At which pressure does the minimum direct gap of AlSb (zinc blende) reach 2.20 eV, within 0.04 eV? We answer this with PBEsol calculations in Quantum ESPRESSO. The search is limited to the settings 0, 2, 4 and 6 GPa.

At 0 GPa, the first calculation yields 1.46 eV.

Because the first run already sits at an extreme setting and its value is too low, the search can only move in one direction. The next run takes 2 GPa and yields 1.72 eV.

The last two runs, joined by a straight line, point to roughly 5.7 GPa. At 6 GPa, the nearest available setting, the result is 2.18 eV.

That is within the tolerance, which ends the search after three runs.